This search covers 11 films that contain calcium. The target work function is 4.66 eV, with a tolerance of 0.07 eV. One candidate at a time is calculated with PBEsol, using the unnamed plane-wave code. We already have the mean nearest-neighbour distance of each candidate from earlier calculations. The values are as follows.

```
candidate,crystal structure,film,mean nearest-neighbour distance (Å)
CaRuO3(100),Pnma,5.5 Å,1.987
CaGaSn(10-10),–,"8 Å, Sn at the surface",2.848
Ca4As2O(100),I4/mmm,6.7 Å,2.547
Ca5Zn4Co6Si10(100),–,"10 Å, Zn at the surface",2.428
CaPdBN(100),P4/nmm,9.3 Å,1.821
CaZrCo4Si4(010),C2/m,7.6 Å,2.337
CaLi2(10-10),P6_3/mmc,15.9 Å,3.189
CaGa2(10-10),P6_3/mmc,7.7 Å,2.812
BaSrCa8(110),P4/m,12.4 Å,3.825
CaZnNiP2(100),I-4m2,5.8 Å,2.411
SrCaSb(100),I4/mmm,7.2 Å,3.244
```

Earlier results for films that contain calcium help here. In them, mean nearest-neighbour distance and work function mostly move in opposite directions. The choice of candidate follows from this.

First, CaZrCo4Si4(010) is calculated. Its work function is 4.33 eV. The result is too low. The search moves to a smaller mean nearest-neighbour distance. The next candidate is CaRuO3(100), at 1.987 Å. It yields 4.63 eV. The result lies within the tolerance. So this is the crystal sought.